At which pressure does the volume per atom of PbTiO3 (cubic perovskite) reach 11.479 Å³, within 0.040 Å³? We answer this with PBEsol calculations in SIESTA. Our setup supports runs at 0, 4, 8, 12 and 16 GPa only.

Starting at 0 GPa, the calculation gives 12.139 Å³. The current result is too high, and pressure lowers the volume per atom. The next run therefore uses 4 GPa and yields 11.898 Å³.

From a linear estimate on the last two points, the target lies at about 11.0 GPa. The run at the nearest setting, 12 GPa, gives 11.477 Å³. That is within the tolerance, which ends the search after three runs.